At which share of Hg replaced by Cd does the Debye temperature of HgS (zinc blende) reach 160 K? We allow a tolerance of 3 K and find the answer with PET-OMAD-S calculations in UPET. Before we look for an answer, keep in mind that calculations can only be run at a fixed set of settings, namely 0, 25, 50, 75 and 100 %.

We begin at 25 %. This first run gives 167 K. This is too high. From one run alone we cannot tell which way to move, so a second run is made at 75 %. It gives 197 K. The last step went the wrong way, so the next run is at 0 %, on the other side. It gives 154 K. Here no available setting gives the target. The neighbouring settings 0 % and 25 % give results on either side of 160 K, yet both fall outside the tolerance. The nearest result comes from 0 %, which gives 154 K. If we draw a straight line between the two results, it meets the target at about 12 %.